**Target density: a search among crystals of the CsCl type that contain magnesium**

Which of the 9 crystals of the CsCl type that contain magnesium has a density of 4.9 g/cm³, to within 0.3 g/cm³? The density is calculated for one candidate at a time with LDA in VASP.

The table below gives the known mean atomic mass of every candidate.

| candidate | mean atomic mass (u) |
|---|---|
| MgSc | 34.63 |
| LiMg | 15.62 |
| MgRh | 63.61 |
| CaMg | 32.19 |
| MgS | 28.18 |
| MgTl | 114.34 |
| MgW | 104.07 |
| LaMg | 81.61 |
| SrMg | 55.96 |

The choice of candidate is guided by earlier results for crystals of the CsCl type that contain magnesium: in these, the mean atomic mass and density mostly rise together, so a higher mean atomic mass points to a higher density.

The search starts with MgS. Its density comes out at 2.8 g/cm³.

The result lies below the target. We therefore move to a higher mean atomic mass and try SrMg (55.96 u), which gives 2.8 g/cm³.

Since the value is too low, LaMg is tried next because of its higher mean atomic mass of 81.61 u. Its result is 4.8 g/cm³.

With this result inside the tolerance, the crystal sought has been found.